## Finding the biaxial strain in the (001) plane that gives Al4AsP3 (Amm2) a chosen maximum zone-centre phonon frequency without LO shift

The question here is at which biaxial strain in the (001) plane the maximum zone-centre phonon frequency without LO shift of Al4AsP3 (Amm2) reaches 392.4 cm⁻¹, within 1.0 cm⁻¹. I answered it with GFN1-xTB calculations in tblite. Runs are possible only at the following settings: -3.6, -2.4, -1.2 and 0 %.

I started at 0 %. This gives 384.5 cm⁻¹.
The first result, taken at the outermost setting, was under the target. The search can only move one way from there, so -1.2 % followed, giving 392.1 cm⁻¹.
The result matches 392.4 cm⁻¹ within the tolerance. So the search stops after two runs.